## Solving for strain along [010] under uniaxial stress: the density of WO3 (P2_1/c)

Which strain along [010] under uniaxial stress yields a density of 7.29 g/cm³ (within 0.02 g/cm³) for WO3 (P2_1/c)? We answer with PET-MAD-S 1.6 calculations in UPET. Only -2, -1, 0 and +2 % are available as settings for the runs.

At 0 %, the first calculation yields 7.10 g/cm³.

We know that stretching a crystal usually lowers its density. With the current value too low, this points to -2 %, which yields 7.28 g/cm³.

The search ends at -2 %, where the value of 7.28 g/cm³ meets the target, after two runs.